The question here is at which biaxial strain in the (001) plane the minimum direct gap of AlB5N6 (Cm) reaches 3.186 eV, within 0.020 eV. Calculations with GFN1-xTB in tblite answer it. Keep in mind that we can only run the calculations at 0, +0.8, +1.6 and +2.4 %, so the answer has to be one of those settings.

I started at 0 %, which gives 3.518 eV. Starting at an extreme setting has a useful consequence here: the value was too high, so every remaining candidate lies on the same side. The next run used +1.6 % and returned 3.310 eV. A straight line through the last two runs reaches the target at about +2.55 %. The nearest setting available is +2.4 %, which gives 3.191 eV. Since this is within the tolerance, the search is finished, with three runs in total.